Looking through crystals that contain boron for the volume per atom we are after

Among 14 crystals that contain boron, which one has a volume per atom close to 17.06 Å³? We accept anything within 0.40 Å³. Each run is a vdW-DF-cx calculation in VASP. One thing is known in advance: the mean atomic mass. This table gives it for each candidate.

| candidate | mean atomic mass (u) |
|---|---|
| AlB2 (P6/mmm) | 16.20 |
| HfB2 (P6/mmm) | 66.70 |
| VB2 (P6/mmm) | 24.19 |
| AlBAs2 (R3m) | 46.91 |
| BaPt2B2 (I4/mmm) | 109.82 |
| AlGaBP3 (P3m1) | 33.41 |
| TiB2 (P6/mmm) | 23.16 |
| ZrB2 (P6/mmm) | 37.61 |
| BN (P-6m2) | 12.41 |
| TaB2 (P6/mmm) | 67.52 |
| BN (wurtzite) | 12.41 |
| BN (P6_3/mmc) | 12.41 |
| AlIn2BN4 (P3m1) | 40.43 |
| MnB2 (P6/mmm) | 25.52 |

We can lean on earlier results for crystals that contain boron. In those, the volume per atom is mostly larger where the mean atomic mass is higher. So we pick candidates with that in mind.

Take AlB2 first. It gives 8.56 Å³.

The value is below the target. Next comes a crystal with a higher mean atomic mass: TaB2, at 67.52 u. Its result is 9.14 Å³.

Too low. We move to BaPt2B2, whose mean atomic mass is higher at 109.82 u. That gives 17.23 Å³.

This is close enough to 17.06 Å³. So this crystal is the one we wanted.